## Choosing among crystals that contain silicon by minimum direct gap

In this exercise, the minimum direct gap of 11 crystals that contain silicon is calculated one candidate at a time, using r2SCAN in VASP, until one comes within 0.20 eV of 1.87 eV.

The following table gives the mean nearest-neighbour distance for each candidate, as found in earlier calculations.

```
candidate   structure  mean nearest-neighbour distance (Å)
Si13Ge             Cm                                2.356
Na2SiO3        Cmc2_1                                1.841
InSiCN           P3m1                                1.895
MgZnSi2As4        I-4                                2.403
Si5Ge6Pb           Cm                                2.417
Si3GeO8          Pmmm                                1.781
Si2GePbO8          C2                                1.672
Si7Ge            Pmm2                                2.358
ZrSi3C4          P3m1                                1.936
SiGe2SnO8        Pmmm                                1.863
SiGe             C2/c                                2.378
```

For crystals that contain silicon, previous calculations suggest that as the mean nearest-neighbour distance rises, the minimum direct gap tends to fall. We choose the next candidate on that basis. For Si3GeO8, the first candidate, the calculated minimum direct gap is 4.87 eV. The result is above the target, so we move to a crystal with a larger mean nearest-neighbour distance. We choose Si13Ge (2.356 Å), which gives 0.97 eV. To bring the value up, we pick a crystal with a smaller mean nearest-neighbour distance: ZrSi3C4, at 1.936 Å. This gives 1.45 eV. The value lies below the target, and the next choice is therefore Na2SiO3, with a smaller mean nearest-neighbour distance of 1.841 Å. Its result is 4.96 eV. The last two results, joined by a straight line, point to a mean nearest-neighbour distance near 1.925 Å. We therefore try InSiCN (1.895 Å), the nearest remaining candidate, and obtain 1.93 eV. That is within the tolerance, so the search ends here after five runs.